The question is which of 16 crystals of space group Cm has a minimum direct gap of 5.2 eV, within 0.2 eV. I calculated the minimum direct gap with LAK in VASP, one candidate at a time. Before these calculations, the structures had been relaxed with PBEsol, which is another method. Here are the candidates with their known mean atomic mass:

```
candidate	mean atomic mass (u)
NaLi7O4	11.30
AlB3PN3	16.55
Tl2Ge2I3Br3	117.44
Ta2BiPTe4O4	98.02
Mg6Cd2SeS7	42.13
Na2IBrO6	34.88
K4AgAuSbP	76.75
Ti2SnPb3O9	65.34
Cd2Hg6SeS7	108.23
K2IBrO6	38.10
Rb2IBrO6	47.37
Sc2AlGaO6	28.26
Al4GaInN6	31.38
Cs2IBrO6	56.86
NbVO5	31.98
Y2HfGeO7	49.18
```

Among crystals of space group Cm, the earlier data show mean atomic mass and minimum direct gap mostly moving in opposite directions: a higher mean atomic mass usually means a smaller minimum direct gap. The choice of candidates follows that. The first calculation is for K2IBrO6. It gives 2.9 eV. That's below the target. Next is AlB3PN3, whose mean atomic mass is lower at 16.55 u, and it gives 1.4 eV. AlB3PN3 went in the opposite direction to what the mean atomic mass suggested, so the mean atomic mass is only a rough guide. Since the result is below the target, I picked a crystal with a lower mean atomic mass, NaLi7O4 with 11.30 u, and got 5.3 eV. This one meets the target of 5.2 eV, so the search ends here after three runs.